This search asks at which pressure the mean nearest-neighbour distance of Ga3In2As4P (R3m) reaches 2.452 Å, within 0.003 Å. PET-MAD-S 1.6+D3(BJ) calculations in UPET answer it. Runs exist only at the following settings: 0, 2, 4 and 6 GPa.

Starting at 6 GPa, the calculation gives 2.390 Å. The value so far is too low. Since pressure usually brings the atoms closer together, the search moves to 2 GPa, which gives 2.427 Å. From a linear estimate through the last two points, the target lies near −0.7 GPa. We take 0 GPa, the nearest setting, and get 2.450 Å. This lies within the tolerance, so the search stops.